The aim is to find the strain along [100] under uniaxial stress at which the uniaxial stress of Zn2Pb4Te5Se (Pm) equals 0.057 GPa to within 0.020 GPa. Calculations were performed with PBE in VASP. Calculations are available only at -1, -0.5, +0.5 and +1 %.

The first run, at −0.5 %, gives −0.090 GPa.

It is known that more stretching needs more tensile stress. As the value so far is too low, the next run used +1 % and yielded 0.109 GPa.

From a straight line through the previous two runs, the target is expected at about +0.61 %. The next run was therefore made at +0.5 % and gives 0.029 GPa.

The target of 0.057 GPa lies between the results for the neighbouring settings +0.5 % and +1 %, but neither is within the tolerance. The closest is +0.5 %, with 0.029 GPa. Linear interpolation between the two results reaches the target at about +0.68 %.